# The pressure at which GaAlP2 (P3m1) reaches a given minimum optical phonon frequency

The task here is to find the pressure at which the minimum optical phonon frequency of GaAlP2 (P3m1) comes to 63.7 cm⁻¹, within 0.4 cm⁻¹. We answer it by calculation with PET-OMAD-S in UPET 0.3.1. For this question the available settings are 0, 2, 4, 6 and 8 GPa, and the answer must be drawn from among them.

Starting at 0 GPa, we find 64.9 cm⁻¹. The first run used a setting at one end of the available range, and its value came out too high. Only the settings on one side of it therefore remain, and the next is 4 GPa, which gives 61.3 cm⁻¹. Drawing a straight line through the last two results, we expect the target at about 1.3 GPa. The closest setting we can use is 2 GPa. It gives 63.8 cm⁻¹. This is close enough to the target, and no further run is needed.